### Setting the strain normal to the plane of MgGeN2 (R-3m) by adjusting the biaxial strain in the (0001) plane

The strain normal to the plane of MgGeN2 (R-3m) should come to 0.20 %, within 0.04 %. Runs with vdW-DF-C09 in SIESTA search for the biaxial strain in the (0001) plane that gives it. Settings are limited to -2, -1, +1 and +2 %.

The first run, at +2 %, gives −0.44 %.

The current result is too low. This points to −1 %, because a crystal that is stretched in a plane usually gets thinner across it, and the run at −1 % gives 0.22 %.

That is close enough to the target of 0.20 %, and the search stops after two runs.

By interpolation between runs, the value 0.20 % falls at about −0.91 %.